### Search over the biaxial strain in the (001) plane for a target minimum direct gap of HfSi3O8 (P2)

Calculations with LDA in SIESTA 5.4.2 are used to find the biaxial strain in the (001) plane at which HfSi3O8 (P2) has a minimum direct gap of 4.71 eV, to within 0.01 eV. Structures relaxed previously with PBE were used for these calculations. No settings other than -1.5, -0.75, 0, +0.75 and +1.5 % were considered in the runs.

A first run at -1.5 % gives 4.75 eV. Since the value at the extreme setting was already too high, the search is limited to the settings on one side. -0.75 % is tried next and gives 4.71 eV. The target of 4.71 eV is met within the tolerance, and the search is stopped.